**Tuning the band gap of Si2N2O (Cmc2_1) by biaxial strain in the (010) plane**

The biaxial strain in the (010) plane giving Si2N2O (Cmc2_1) a band gap of 6.253 eV (within 0.040 eV) is sought. Each run uses r2SCAN in VASP 6.6.1. Input structures: relaxed with PBEsol. Runs are available only at -4.5, -3, -1.5 and 0 %.

Run 1, at 0 %: 5.555 eV. Result of the first run is below the target. That run already sat at the limit of the range, so the search can only move one way. -3 % gives 6.081 eV. Estimate by straight line: -4.0 %. Next run at -4.5 %: 6.278 eV. The result is close enough to 6.253 eV. Search ends.